# Searching crystals of space group R-3m for a chosen Debye temperature

The target is a Debye temperature of 567.11 K, within 10.00 K, and the candidates are 12 crystals of space group R-3m. Calculations with MACE-MPA-0 in MACE 0.3.16 are run for one of them at a time. Before choosing, we list the mean nearest-neighbour distance of each candidate, which earlier calculations have already provided.

| candidate | mean nearest-neighbour distance (Å) |
|---|---|
| Lu2BiAs | 2.93 |
| CoAg3 | 2.78 |
| GaAlN2 | 2.07 |
| Co2Cu3 | 2.51 |
| Al2PN | 2.22 |
| ZrCr4N5 | 2.09 |
| CoNi2RuSi8 | 2.35 |
| Y4GaAgHg2 | 3.15 |
| KBiO2 | 2.55 |
| Ti2Co3Pt3 | 2.67 |
| LiMnS2 | 2.48 |
| Hf3Sn3N8 | 2.14 |

In earlier results for crystals of space group R-3m, the mean nearest-neighbour distance and the Debye temperature mostly move in opposite directions: a larger mean nearest-neighbour distance tends to come with a lower Debye temperature. This informs which candidate we take.

First we calculate Ti2Co3Pt3 and obtain 428.44 K.

We are below the target, so we move to a smaller mean nearest-neighbour distance and take CoNi2RuSi8 (2.35 Å). The result is 390.84 K.

With CoNi2RuSi8, the value went the wrong way despite the rule of thumb. Evidently the mean nearest-neighbour distance is not the only factor, and the search goes on. We are below the target, so we move to a smaller mean nearest-neighbour distance and take GaAlN2 (2.07 Å). The result is 755.90 K.

Treating the last two results as lying on a straight line, we expect the target near a mean nearest-neighbour distance of 2.21 Å. We take Al2PN, whose mean nearest-neighbour distance of 2.22 Å is closest, and get 469.50 K.

From a linear estimate based on the last two results, the target lies at a mean nearest-neighbour distance of about 2.17 Å. The nearest remaining candidate, Hf3Sn3N8 with 2.14 Å, gives 413.41 K.

The result for Hf3Sn3N8 moved away from the target, against the rule of thumb, so the mean nearest-neighbour distance is not all that counts. We continue with the search. We are below the target, so we move to a smaller mean nearest-neighbour distance and take ZrCr4N5 (2.09 Å). The result is 560.96 K.

That matches the target of 567.11 K, so this crystal is the one sought.